We want to find, among 9 crystals that contain indium, one whose effective hole mass is 0.360 mₑ to within 0.008 mₑ. Each candidate is calculated in turn with LDA in VASP. Structure relaxation was done separately with PBE+D3(BJ) before the calculations shown here.

We start from the band gap of each candidate, which earlier calculations provide, as shown in the following table.

```
candidate	band gap (eV)
In2NCl (Pmn2_1)	1.021
InS (P6_3mc)	0.541
GaInSeS (P-6m2)	0.401
ScInSe3 (P3m1)	0.829
AlGa9In2Se12 (P31m)	0.619
InSe (C2/m)	0.472
InBiSe3 (R3m)	0.556
In2SeS (P-6m2)	0.333
AlGaIn2TeSe3 (Cm)	0.462
```

Since earlier results for crystals that contain indium show that those with a larger band gap mostly have a larger effective hole mass, we let the band gap guide which candidate comes next.

The search begins with GaInSeS, at 0.259 mₑ. Below target. A candidate with a larger band gap is taken: InBiSe3, band gap = 0.556 eV, giving 0.360 mₑ. That matches the target of 0.360 mₑ closely enough, and this crystal is the one the search was after.